The question here is which pressure brings the mean nearest-neighbour distance of Ag2CO3 (C2/m) to 1.6899 Å, with a tolerance of 0.0020 Å. The runs were done with r2SCAN in VASP 6.6.1. We can run the calculations at 0, 2.5, 5 and 7.5 GPa, and at no other settings.

The search begins with a run at 0 GPa, which gives 1.6981 Å.

So far the result is too high, and pressure usually brings the atoms closer together. That points to 2.5 GPa as the next setting. It gives 1.6900 Å. The result lies within the tolerance, and the search is done after two runs.